Goal: a surface energy of 0.46 J/m² (tolerance 0.07 J/m²) among 12 films that contain zinc. Method: SevenNet-l3i5 in SevenNet 0.13.0, one candidate per run. The table below gives the mean nearest-neighbour distance of each candidate, taken from earlier calculations.

\begin{tabular}{lrrr}
\hline
candidate & crystal structure & film & mean nearest-neighbour distance (Å) \\
\hline
Zn2CdHg3Te6(010) & Cm & 6.7 Å & 2.71 \\
ZnPbPN(11-20) & P3m1 & 5.7 Å & 2.13 \\
MgZn2Se3(11-20) & P3m1 & 4.1 Å & 2.42 \\
Mg3Zn2O5(100) & C2/m & 4.3 Å & 1.91 \\
Li2ZnSi3(11-20) & P3m1 & 6.1 Å & 2.49 \\
MgZn2O3(010) & Imm2 & 4.9 Å & 1.91 \\
MgZn2CdO4(010) & Amm2 & 11.8 Å & 1.98 \\
MnZnS2(11-20) & P3m1 & 7.7 Å & 2.33 \\
Zn4HgTeSe4(100) & Imm2 & 6.3 Å & 2.49 \\
Ca2ZnN2(100) & I4/mmm & 3.6 Å & 2.00 \\
ZnCoTe2(10-10) & P-3m1 & 14.5 Å & 2.61 \\
ZnAlInO4(11-20) & R3m & 6.6 Å & 1.92 \\
\hline
\end{tabular}

To choose among the candidates, I rely on earlier results for films that contain zinc, which show that those with a larger mean nearest-neighbour distance mostly have a lower surface energy.

1. My first calculation was for MgZn2O3(010). It gave 0.91 J/m².
2. Since the value exceeds the target, I took ZnPbPN(11-20), whose mean nearest-neighbour distance is larger at 2.13 Å. The result was 0.44 J/m².

This crystal is the one I was looking for.